Which of 8 films that contain barium has a work function of 2.35 eV, within 0.06 eV? To answer this, the work function was calculated for one candidate at a time with PBE in CP2K 2026.2.

For reference, the table below lists the mean nearest-neighbour distance of all candidates, taken from earlier calculations.

| candidate | crystal structure | film | mean nearest-neighbour distance (Å) |
|---|---|---|---|
| BaCr2As2(101) | I4/mmm | 7.8 Å | 2.6509 |
| BaRu2As2(101) | I4/mmm | 7.9 Å | 2.6332 |
| BaSr(010) | – | 13 Å, Ba at the surface | 4.1314 |
| Ba3Sr2Si5(001) | – | 10 Å, Sr at the surface | 2.8700 |
| BaSi(001) | – | 10 Å, Ba at the surface | 2.8830 |
| BaNi2As2(010) | C2/m | 8.4 Å | 2.5192 |
| Ba3Zn6Bi2As4(101) | – | 12 Å, Bi at the surface | 2.7306 |
| BaSr2Ca(010) | – | 13 Å, Ca at the surface | 4.0355 |

For films that contain barium, earlier results indicate that the work function is mostly smaller where the mean nearest-neighbour distance is larger. This relation was used to choose candidates.

Calculation starts with Ba3Sr2Si5(001), which gives 2.99 eV. As the value is above the target, BaSi(001) is chosen next for its larger mean nearest-neighbour distance of 2.8830 Å, and it gives 2.44 eV. Too high. A crystal with a larger mean nearest-neighbour distance is chosen, BaSr2Ca(010) (4.0355 Å), and gives 2.39 eV. Because this result lies within the tolerance, this crystal is the one sought, identified after three runs.